We look for the strain along [001] under uniaxial stress at which the density of CrSBr (Pmmn) reaches 4.38 g/cm³, within 0.01 g/cm³, using LDA in CP2K 2026.2. Runs can only be done at -1.6, -0.8, 0, +0.8 and +1.6 %.

The first run, at 0 %, gives 4.34 g/cm³.

The value so far is too low. Since stretching a crystal usually lowers its density, the next run uses -1.6 %, which gives 4.40 g/cm³.

Linearly, the last two runs point to about -1.07 %. Running at -0.8 %, the nearest available, yields 4.37 g/cm³.

That is close enough to the target of 4.38 g/cm³, and the search stops here.